This section determines, by PBE+D3(BJ) calculations in CP2K 2026.2, the biaxial strain in its plane for which the electron affinity of BiSb3Te4Se2 (single layer) is 4.282 eV, within 0.010 eV. These calculations used structures relaxed in advance with PBE. No settings other than -0.5, 0, +0.5 and +1 % are accessible to calculation.

Starting at 0 %, the calculation gives 4.368 eV. The result exceeds the target, but one run does not indicate the direction of change. A second run at −0.5 % gives 4.284 eV. As this is within the tolerance of the target value, no further runs were made. The search required two runs.